We look for the pressure that brings the volume per atom of BaCaHfTiO6 (I-4) to 11.91 Å³, within 0.03 Å³, calculating each setting with PET-OMAD-S+D3(BJ) in UPET 0.3.1. Only the settings 0, 2.5, 5, 7.5 and 10 GPa are available, so the search is limited to these values.

We start at 0 GPa and get 12.42 Å³. Our value is too high, and pressure lowers the volume per atom. The search therefore moves to 5 GPa, where we get 12.07 Å³. From the last two runs, a linear estimate points to 7.3 GPa. Rounding to the nearest available setting, we run at 7.5 GPa and obtain 11.92 Å³. The result matches the target within the tolerance, so we stop here.

The runs described above are summarized below in the order they were performed.

| pressure (GPa) | volume per atom (Å³) |
|---|---|
| 0 | 12.42 |
| 5 | 12.07 |
| 7.5 | 11.92 |